# Search over biaxial strain in the (10-10) plane for a target mean nearest-neighbour distance of AlGaO3 (R-3)

For AlGaO3 (R-3), the biaxial strain in the (10-10) plane is varied until the mean nearest-neighbour distance comes to 1.8862 Å, within 0.0020 Å. The calculations use PBE in VASP 6.6.1. Calculations are limited to -2.4, -1.2, 0, +1.2 and +2.4 %.

At +2.4 %, the result is 1.9117 Å. The current value is too high. Since stretching a crystal usually moves its atoms apart, the next run uses +1.2 %, which gives 1.9054 Å. A straight line through the last two runs reaches the target at about −2.5 %. The nearest available setting is −2.4 %, which gives 1.8739 Å. A linear estimate from the last two runs puts the target near −1.0 %. The next run is at −1.2 %, the closest setting available, and gives 1.8864 Å. That meets the target of 1.8862 Å. Search complete.